We want the biaxial strain in the (10-10) plane at which Ti (hcp) has a volume per atom of 15.81 Å³, give or take 0.02 Å³. To find it we run LDA calculations with VASP. We're limited here, because the only settings available for a run are -2.4, -1.6, -0.8 and 0 %.

We start at -2.4 %, which gives 15.71 Å³.

What we have so far is too low. Physics helps here: stretching a crystal usually gives it more volume. Following that, the next setting is -1.6 %, and it gives 15.82 Å³. So we have hit the target of 15.81 Å³ within the tolerance, and it took two runs in total.